Strain along [010] under uniaxial stress needed for a target volume per atom of Al2AsP (Pmn2_1)

Task: set the strain along [010] under uniaxial stress so that the volume per atom of Al2AsP (Pmn2_1) is 21.34 Å³, within 0.02 Å³. Method: GFN1-xTB. Program: tblite. Calculations can be done at -2.4, -1.2, 0, +1.2 and +2.4 % and at no other setting.

The first run, at 0 %, gives 21.45 Å³. The value is too high. We know that stretching a crystal usually gives it more volume. So we move to -2.4 %. The result is 21.22 Å³. From the last two runs, a straight line puts the target at about -1.1 %. At -1.2 %, the closest setting, the run gives 21.33 Å³. This lies within the tolerance. The search is complete after three runs.

The table gives every run in sequence.

```
strain (%)  volume per atom (Å³)
0                          21.45
-2.4                       21.22
-1.2                       21.33
```